Among 10 crystals of space group I4_1/amd, we look for one with a minimum direct gap of 2.717 eV, within 0.200 eV, calculating each candidate separately with LDA in GPAW. These calculations start from structures that had already been relaxed with PBEsol.

The table below lists the mean atomic mass of each candidate, which is already known.

| candidate | mean atomic mass (u) |
|---|---|
| LiYO2 | 32.0 |
| HfSiO4 | 45.1 |
| CaCu2O2 | 39.8 |
| YVO4 | 34.0 |
| SiO2 | 20.0 |
| VInO4 | 38.3 |
| KScO2 | 29.0 |
| SrCu2O2 | 49.3 |
| GaAlN2 | 31.2 |
| BaCu2O2 | 59.3 |

Earlier results for crystals of space group I4_1/amd show that those with a higher mean atomic mass mostly have a smaller minimum direct gap. This guides the choice of candidates. The first candidate is LiYO2, and its minimum direct gap comes out as 4.372 eV. This is too high, so a crystal with a higher mean atomic mass is tried next: CaCu2O2, whose mean atomic mass is 39.8 u. It gives 1.419 eV. Next comes VInO4, whose mean atomic mass of 38.3 u is closest to the linear estimate of 36.4 u. Its result is 2.455 eV. The value falls short of the target, so the next choice is YVO4, whose mean atomic mass is lower at 34.0 u. Its result is 2.708 eV. This crystal meets the target within the tolerance, which ends the search after four runs.